## Selection from sodium-doped crystals that contain nitrogen by substitution energy

Which of 11 sodium-doped crystals that contain nitrogen has a substitution energy of 3.26 eV, within 0.10 eV? We calculate the substitution energy one candidate at a time with PBEsol in VASP 6.6.1.

Earlier calculations give the distance to the site's neighbours of each candidate:

```
candidate  crystal structure                      defect  mean distance to neighbours (Å)
Si2N2O                Cmc2_1  Na-doped, cell of 30 atoms                           2.3342
Hf2TaNbN4              P-6m2  Na-doped, cell of 32 atoms                           2.2929
ZrHfCN                   R3m  Na-doped, cell of 28 atoms                           2.3950
HfTiN2                P4/mmm  Na-doped, cell of 32 atoms                           2.2186
HfTi2N3                P-3m1  Na-doped, cell of 24 atoms                           2.2554
HfTiN                   Cmmm  Na-doped, cell of 24 atoms                           2.2970
Zr3HfC3N                 R3m  Na-doped, cell of 32 atoms                           2.3973
CaMgC2N4                C2/m  Na-doped, cell of 32 atoms                           2.4599
HfMoN2                 P-6m2  Na-doped, cell of 36 atoms                           2.3074
ZrHfN2                 P-6m2  Na-doped, cell of 36 atoms                           2.3509
HfTi3C3N                 R3m  Na-doped, cell of 32 atoms                           2.3018
```

For sodium-doped crystals that contain nitrogen, a higher substitution energy has mostly been found together with a larger distance to the site's neighbours, and the selection relies on this. For Na-doped ZrHfCN, the first candidate, the substitution energy comes out as 4.50 eV. To lower the result, the search moves to a smaller distance to the site's neighbours with Na-doped ZrHfN2 (2.3509 Å), which gives 3.39 eV. The last two results, joined by a straight line, point to a distance to the site's neighbours of roughly 2.3457 Å. Na-doped Si2N2O, with 2.3342 Å, is nearest among those left and returns 9.70 eV. Contrary to the expected trend, Na-doped Si2N2O moves the result away from the target. The distance to the site's neighbours is clearly not the whole story. Since the value lies above the target, we choose Na-doped HfTiN2, a crystal with a smaller distance to the site's neighbours (2.2186 Å). It returns 3.20 eV. No further candidates need to be examined, since this crystal meets the tolerance.